Candidates are drawn from 9 films with (110) faces that contain antimony, and for each in turn the surface energy is calculated with SevenNet-0 in SevenNet. The aim is a value of 1.28 J/m², within 0.04 J/m². The table below lists the mean nearest-neighbour distance for each candidate, taken from earlier calculations.

```
candidate       crystal structure    film  mean nearest-neighbour distance (Å)
ScNi2Sb(110)              Heusler   8.7 Å                                 2.58
Sb4Te3Se3(110)               C2/m  14.0 Å                                 2.77
InSb(110)             zinc blende   7.0 Å                                 2.83
CoAuSb4(110)                 P2/m  12.7 Å                                 2.53
MnRhSb(110)          half-Heusler   8.5 Å                                 2.61
ScPdSb(110)          half-Heusler  11.1 Å                                 2.69
NbFeSb(110)          half-Heusler   8.4 Å                                 2.45
SrCu2Sb2(110)              P4/nmm   4.5 Å                                 2.67
AlSb(110)             zinc blende   6.6 Å                                 2.67
```

Within films with (110) faces that contain antimony, earlier work shows that a lower surface energy is mostly found together with a larger mean nearest-neighbour distance, and candidates are chosen accordingly.

The first candidate is AlSb(110), with a surface energy of 0.42 J/m². With the result below the target, NbFeSb(110) follows, having a mean nearest-neighbour distance of 2.45 Å, which is smaller. Its result is 1.27 J/m². That result is within the tolerance, and this crystal is therefore the one sought.